## Finding the biaxial strain in the (001) plane at which CoNi2RuSi8 (Cmmm) has the desired mean nearest-neighbour distance

Runs with PET-OMat-S in UPET were used to locate the biaxial strain in the (001) plane at which the mean nearest-neighbour distance of CoNi2RuSi8 (Cmmm) equals 2.359 Å to within 0.001 Å. Calculations can only be done at 0, +0.75, +1.5 and +2.25 %.

Starting at 0 %, the result is 2.346 Å. So far the value is too low. The next setting follows from the fact that stretching a crystal usually moves its atoms apart, which points to +0.75 %. Its result is 2.351 Å. Drawing a straight line through the last two results gives roughly +1.95 %. The next run is at +2.25 %, the nearest available setting, and gives 2.360 Å. This is close enough to 2.359 Å, and the search ends after three runs.